The aim is to find the strain along [11-20] under uniaxial stress at which Sc2O3 (R3m) has a transverse strain of -0.5 %, to within 0.1 %. Calculations were performed with PBEsol using GPAW 26.7.0. Calculations are available only at the following settings: -2.4, -1.2, +1.2 and +2.4 %.

The first run, at -1.2 %, gives 0.5 %.
As a crystal that is stretched in one direction usually shrinks across it, and the value obtained so far was too high, the search continued with +1.2 %. The result was -0.5 %.
As the result falls within the tolerance, the search is complete.